# Exercise: tuning the mean nearest-neighbour distance of CdCl2 (R-3m) through the biaxial strain in the (0001) plane

Our target is a mean nearest-neighbour distance of 2.670 Å for CdCl2 (R-3m), with a tolerance of 0.001 Å. The quantity to vary is the biaxial strain in the (0001) plane. Calculations are done with PBE+D3(BJ) in VASP. Runs are possible only at the settings -1, 0, +1 and +2 %.

We begin at 0 %. The result is 2.655 Å.

We have a value that is too low. It is known that stretching a crystal usually moves its atoms apart. That points the search toward +2 %. With +2 % we obtain 2.670 Å.

That is close enough to 2.670 Å. No further run is needed.